Among 12 crystals that contain silicon, the aim was to find one with a minimum direct gap of 4.9 eV, within 0.2 eV. Each candidate was calculated separately with RPBE in GPAW 26.7.0. Before these calculations, all structures had been relaxed with PBE. The table below gives the mean atomic mass of every candidate, which was known before the search.

| candidate | structure | mean atomic mass (u) |
|---|---|---|
| Si2SnO6 | C2 | 30.10 |
| Sc2HfSiO7 | Cm | 37.13 |
| SiO2 | P6_3/mmc | 20.03 |
| Si3Ge5 | Cm | 55.93 |
| Si2SnO6 | C222 | 30.10 |
| Si4Ge5Sn | Imm2 | 59.42 |
| Si3N4 | P31c | 20.04 |
| SnSiO4 | Cmmm | 35.13 |
| SiGe | wurtzite | 50.36 |
| Si5Ge | Amm2 | 35.51 |
| Si3SnO8 | P3m1 | 27.58 |
| ZrSi5C6 | P3m1 | 25.31 |

Earlier results showed a trend for crystals that contain silicon: those with a higher mean atomic mass mostly had a smaller minimum direct gap. This guided which candidate was tried. First, Si3SnO8 was calculated, giving a minimum direct gap of 3.1 eV. The value was too low. The next candidate therefore had a lower mean atomic mass: Si3N4, with 20.04 u, which gave 4.8 eV. This was the crystal that was being looked for, so the search ended.